The search covers 10 sheets that contain tellurium. Its aim is an interlayer binding energy of 0.312 J/m², within 0.009 J/m². Each step is one calculation with rev-vdW-DF2 in VASP. Earlier calculations give the layer spacing of each candidate. The table lists these values.

| candidate | form | layer spacing (Å) |
|---|---|---|
| HfTeSe | parallel, Se over Hf | 6.6544 |
| MoTeSe | parallel, Te over a hollow | 6.7444 |
| SnSb2Te4 | turned 180°, Te over Te | 15.0629 |
| WTeSe | turned 180°, Te over W | 6.8021 |
| GeBi2Te4 | parallel, Te over Te | 15.2175 |
| HgPbTe2 | parallel, Te over a hollow | 8.4359 |
| NbTeSe | turned 180°, Se over Nb | 6.7293 |
| CoTe2 | parallel, Te over Co | 5.9641 |
| CdSiTe2Se | parallel, Te over Si | 10.3603 |
| VTe2 | turned 180°, Te over a hollow | 6.6954 |

Earlier results for sheets that contain tellurium show a trend. Those with a larger layer spacing mostly have a lower interlayer binding energy. This guides the choice of candidate.

For NbTeSe, the first candidate, the interlayer binding energy is 0.401 J/m².

This is above the target. The next candidate should have a larger layer spacing. The choice is CdSiTe2Se (10.3603 Å), which gives 0.322 J/m².

The target is lower. Hence SnSb2Te4 is tried, whose layer spacing is larger at 15.0629 Å. Its value is 0.185 J/m².

No match was found. For the wanted crystal, the layer spacing should lie between 10.3603 Å and 15.0629 Å. This follows from the results so far and from the rule that guided the search. No candidate left untried falls between these values. The result nearest to this range was that of CdSiTe2Se, at 0.322 J/m².